Target: a band gap of 1.1 eV, within 0.1 eV, among 9 crystals that contain gallium. Each candidate is calculated in turn with PBE+D3 in SIESTA. Structural relaxation preceded these calculations and was done with LDA. The candidates, with their known mean atomic mass:

| candidate | structure | mean atomic mass (u) |
|---|---|---|
| AlGaIn2Sb4 | Pmm2 | 101.7 |
| Ga2BSbP2 | P1 | 55.7 |
| Ga2BP3 | Cc | 40.5 |
| GaPO4 | P3_121 | 27.4 |
| Al2GaInO6 | R3 | 33.5 |
| Al3Ga4As7 | Cm | 63.2 |
| GaAl3As4 | R3m | 56.3 |
| Ga4B2Sb5P | P1 | 78.4 |
| GaBSbP | P3m1 | 58.3 |

The choice is guided by earlier results for crystals that contain gallium: where the mean atomic mass is higher, the band gap is mostly smaller. The band gap of GaBSbP, the first candidate, comes out as 0.7 eV. The result is too low. Next is Ga2BSbP2, whose mean atomic mass is lower (55.7 u), giving 0.4 eV. The rule of thumb fails for Ga2BSbP2, whose result moved away from the target. So the mean atomic mass alone does not determine the outcome. The search continues. Since the value falls short of the target, Ga2BP3 follows, with a lower mean atomic mass (40.5 u) and a result of 1.1 eV. The result meets the target of 1.1 eV within tolerance, and the search ends with this crystal after three runs.